The question to be answered is at which biaxial strain in the (0001) plane the density of GaIn3Te2S2 (P3m1) reaches 5.180 g/cm³, within 0.008 g/cm³. It is answered by calculations with r2SCAN+D3(BJ) in VASP 6.6.1. It is assumed that runs are possible at -0.75, 0, +0.75 and +1.5 % and at no other settings.

The first run, at 0 %, gives 5.123 g/cm³. It is known that stretching a crystal usually lowers its density. With the current value too low, the setting is therefore moved to -0.75 %, and 5.176 g/cm³ is obtained. The target of 5.180 g/cm³ is thus met within the tolerance, and the search is complete after two runs.